## Finding a crystal with a chosen maximum zone-centre phonon frequency without LO shift among crystals of space group Cm

We search 10 crystals of space group Cm for a maximum zone-centre phonon frequency without LO shift of 697 cm⁻¹, allowing 20 cm⁻¹ either way. One candidate at a time, the maximum zone-centre phonon frequency without LO shift is calculated with PET-OMAD-S in UPET. For each candidate, the bulk modulus is already known from earlier calculations. The values are collected in the following table.

```
candidate      bulk modulus (GPa)
Zn3Cd3Te5S                   46.3
Ta3NbCN3                    244.2
Al2Ga3InN6                  175.7
ZnCdHgTe3                    42.9
Be3Cd5Te8                    44.7
Al8Cu4AgIr3                 137.0
Hf2Ti3VN6                   253.9
GaB2SbN2                     58.3
Cu2HgSnTeSeS2                60.9
Y2Sc3AlN6                   179.6
```

Earlier results for crystals of space group Cm show that those with a higher bulk modulus mostly have a higher maximum zone-centre phonon frequency without LO shift as well. We use this to guide the choice among the candidates. Starting with Be3Cd5Te8, we find a maximum zone-centre phonon frequency without LO shift of 451 cm⁻¹. We are too low, which points to a crystal with a higher bulk modulus. With 137.0 GPa, Al8Cu4AgIr3 fits, and it gives 413 cm⁻¹. Al8Cu4AgIr3 did not behave as the rule of thumb suggested: its result moved away from the target. So the bulk modulus is not the whole story, and we keep searching. We are too low, which points to a crystal with a higher bulk modulus. With 253.9 GPa, Hf2Ti3VN6 fits, and it gives 689 cm⁻¹. With that, this crystal meets the target of 697 cm⁻¹, and no further candidates need checking.